# Finding the strain along [010] under uniaxial stress at which CaMg3Se4 (Cm) reaches a wanted mean nearest-neighbour distance

I want the strain along [010] under uniaxial stress at which CaMg3Se4 (Cm) has a mean nearest-neighbour distance of 2.613 Å, to within 0.001 Å. To find it, I run vdW-DF-cx calculations in SIESTA 5.4.2. For the calculations, I am limited to -3.6, -2.4, -1.2 and 0 %.

My first calculation is at 0 %, and the result is 2.618 Å. So far the value is too high. From physics, stretching a crystal usually moves its atoms apart. I therefore continue with −1.2 %, and the result is 2.616 Å.

The direction was right, the step too small, so I try −2.4 % further on, which gives 2.613 Å. This is within the tolerance, so the search ends here after three runs.